Elastic constant C33 as a criterion for choosing among crystals that contain chlorine

The question considered here is which of 12 crystals that contain chlorine has an elastic constant C33 of 76 GPa, within 6 GPa. The elastic constant C33 is calculated for one candidate at a time with PET-OMat-S in UPET. The table below gives, for each candidate, the formation energy obtained in earlier calculations.

| candidate | structure | formation energy (eV/atom) |
|---|---|---|
| Mg3H2Cl4 | I4/mmm | -1.293 |
| Co2PCl | P-4m2 | -0.052 |
| Ga2PCl | R-3m | -0.359 |
| Cs2CdPbBr5Cl | P4/mmm | -1.440 |
| Rb3BrCl2 | P-6m2 | -1.981 |
| Li5BrCl4 | I4/mmm | -1.895 |
| KAgCl2 | P-3m1 | -1.291 |
| CsYBr2Cl2 | R3m | -2.136 |
| Na3AuCl4 | I4/mmm | -1.452 |
| KMoAsCl2 | P-6m2 | -0.874 |
| MgCuPCl | P4/mmm | -0.433 |
| Cs2ZrPCl | P-6m2 | -0.869 |

Within crystals that contain chlorine, earlier calculations show that a higher elastic constant C33 mostly accompanies a higher formation energy. Candidates are chosen with this in mind.

The first candidate is KAgCl2, for which the elastic constant C33 comes out as 49 GPa. The value lies below the target. The search therefore turns to KMoAsCl2, whose formation energy of -0.874 eV/atom is higher, and obtains 73 GPa. Its value lies within the tolerance, and this crystal is accordingly the one that was sought. The search required two runs.